It is to be determined at which strain along [100] under uniaxial stress the transverse strain of In2AsP (Pmn2_1) reaches 0.157 %, within 0.030 %. This is answered by calculations with SevenNet-0+D3(BJ) in SevenNet 0.13.0. Runs are restricted to the settings -1, -0.5, +0.5 and +1 %.

The first run is made at +0.5 % and gives -0.157 %. The next setting is -1 %, since the value so far is too low and a crystal that is stretched in one direction usually shrinks across it. The run with -1 % returns 0.313 %. The last two runs are joined by a straight line, which meets the target at roughly -0.50 %. A run at -0.5 %, the nearest available setting, yields 0.157 %. This is within the tolerance around the target of 0.157 %, and the search is ended after three runs.

For reference, all runs are tabulated below in order of execution.

| strain (%) | transverse strain (%) |
|---|---|
| 0.5 | -0.157 |
| -1 | 0.313 |
| -0.5 | 0.157 |